## Target density of states near the Fermi level in crystals that contain nickel

Which of 15 crystals that contain nickel has a density of states near the Fermi level of 0.45 states/eV per atom, within 0.02 states/eV per atom? The density of states near the Fermi level is calculated with r2SCAN+rVV10 in VASP 6.6.1, one candidate at a time. The structures had been relaxed with rev-vdW-DF2 before these calculations. The mean atomic mass of each candidate is already known and listed below.

| candidate | structure | mean atomic mass (u) |
|---|---|---|
| NiPt3Se4 | R3m | 120.0 |
| NiBN2 | P-6m2 | 24.4 |
| NiAsS3 | C2/m | 46.0 |
| NiTe2 | CdI2 type | 104.6 |
| FeNiTeSe | Pmm2 | 80.3 |
| Ni2SBr2O | Pmm2 | 54.2 |
| NiSBr | Pmmn | 56.9 |
| Ni2SbTe2 | P6_3/mmc | 98.9 |
| NiSbS3 | C2/m | 55.3 |
| NiPb2N2 | I4/mmm | 100.2 |
| ZnNiN2Cl2 | Amm2 | 37.2 |
| MnNiSb2S6 | C2 | 55.0 |
| Ni3GeO4 | Cm | 39.1 |
| NiPt3S4 | R3m | 96.5 |
| CrNiAs2Se6 | C2 | 73.4 |

For crystals that contain nickel, earlier results indicate that the density of states near the Fermi level is mostly higher where the mean atomic mass is higher. The choice of candidates follows this trend. Candidate 1, NiBN2, yields 0.42 states/eV per atom. The result falls short of the target. Moving to a higher mean atomic mass, we take ZnNiN2Cl2 (37.2 u), which gives 0.40 states/eV per atom. Against expectation, ZnNiN2Cl2 moves the result away from the target. The mean atomic mass is therefore not the only factor, and further candidates follow. Since the value is below the target, the next candidate has a higher mean atomic mass: NiAsS3 at 46.0 u, giving 0.45 states/eV per atom. The search therefore ends: this is the crystal sought.